**Matching a target ionisation energy within films with (100) faces**

Among 13 films with (100) faces we look for a crystal whose ionisation energy is 5.36 eV to within 0.10 eV. Each candidate is calculated separately with r2SCAN, using GPAW 26.7.0. For each candidate, the table lists the band gap obtained in earlier calculations.

| candidate | crystal structure | film | band gap (eV) |
|---|---|---|---|
| YOF(100) | P4/nmm | 9.5 Å | 4.191 |
| Al2BAsP2(100) | Imm2 | 3.7 Å | 2.190 |
| Cd3Se2S(100) | I-4m2 | 6.5 Å | 1.890 |
| Cd3SeS2(100) | Imm2 | 8.4 Å | 1.956 |
| BaClF(100) | P4/nmm | 4.4 Å | 6.302 |
| RbKS3(100) | Cmc2_1 | 14.7 Å | 1.652 |
| SnPbTeS(100) | Pmmn | 4.4 Å | 1.015 |
| ZrHfO4(100) | Cmmm | 13.7 Å | 4.178 |
| KH2N(100) | P4_2/ncm | 7.4 Å | 2.531 |
| Sn3TeSe2(100) | Immm | 8.7 Å | 0.612 |
| Sc2GeTe4(100) | I-4m2 | 5.9 Å | 0.934 |
| Si3GeSn2(100) | Imm2 | 6.1 Å, H-capped | 1.040 |
| SiGe(100) | Ama2 | 7.8 Å, H-capped | 1.395 |

For films with (100) faces, earlier results indicate that a larger band gap mostly goes with a higher ionisation energy. The search uses this relation.

First, Sn3TeSe2(100) is calculated, with an ionisation energy of 4.48 eV. The result is below the target. The next candidate should have a larger band gap, and Cd3Se2S(100) (band gap 1.890 eV) gives 5.90 eV. From a linear estimate, the target corresponds to a band gap of roughly 1.404 eV. We therefore calculate SiGe(100), whose band gap of 1.395 eV is nearest to this, and obtain 4.72 eV. Linear estimate from the last two results: the target should lie at a band gap near 1.663 eV. The closest remaining candidate is RbKS3(100), with 1.652 eV. Its result is 4.78 eV. The search ends here without a result. According to the results so far and the rule that guided the search, the band gap of the wanted crystal should lie in the interval from 1.652 eV to 1.890 eV. No untried candidate has a band gap in that interval. The closest value, 5.90 eV, belongs to Cd3Se2S(100).